**Search for the strain along [1-100] under uniaxial stress that yields a target minimum direct gap in SnS2 (CdI2 type)**

For SnS2 (CdI2 type), the strain along [1-100] under uniaxial stress yielding a minimum direct gap of 2.237 eV to within 0.020 eV is sought. HSE06 calculations with PySCF are used for this purpose. The crystal structures were not relaxed in these calculations but taken from a prior relaxation with PBE+D3(BJ). Only the settings -1, 0, +1 and +2 % were accessible to the calculations.

A value of 2.465 eV results from the initial calculation at 0 %. As this value lies above the target and the direction of change is not yet known, a second run is performed at +2 %, giving 2.235 eV. The target of 2.237 eV is thus met within the tolerance, and no further runs were required.